PBEsol calculations in CP2K 2026.2 locate the biaxial strain in the (001) plane that gives TaWMo (Fmm2) a Fermi velocity of 7.635 ×10⁵ m/s, within 0.040 ×10⁵ m/s. Before these runs, LDA relaxes each crystal structure. We can run calculations only at -1.6, -0.8, 0, +0.8 and +1.6 %.

Starting at 0 %, the result is 7.964 ×10⁵ m/s.

That is too high, and one run does not show which way to go, so the second run uses +1.6 %. It gives 7.618 ×10⁵ m/s.

That result meets the tolerance, and the search ends after two runs.